### Adjusting the share of Sr replaced by La to reach a required density of Sr2Bi (I4/mmm)

The aim is to find the share of Sr replaced by La that brings the density of Sr2Bi (I4/mmm) to 5.7 g/cm³, with a tolerance of 0.1 g/cm³. Runs were done with PBEsol in VASP. Runs can only be performed at the following settings: 0, 25, 50, 75 and 100 %.

At 25 %, a value of 6.2 g/cm³ is obtained.

Because the value lies above the target and the direction is unknown after one run, a run at 0 % followed. It gives 5.6 g/cm³. That lies within the tolerance, and no further runs were needed.